Target: a minimum direct gap of 2.28 eV ± 0.01 eV for HfTiSn2O6 (I4mm). Parameter varied: pressure. Method: r2SCAN, VASP. Structural relaxation preceded these calculations and was done with PBEsol. No setting other than 0, 4, 8 and 12 GPa can be used in the runs.

Starting at 4 GPa, the calculation yields 2.35 eV.

With the result above the target and only one point available, a probe at 8 GPa follows and yields 2.28 eV. With this result inside the tolerance, the search is concluded.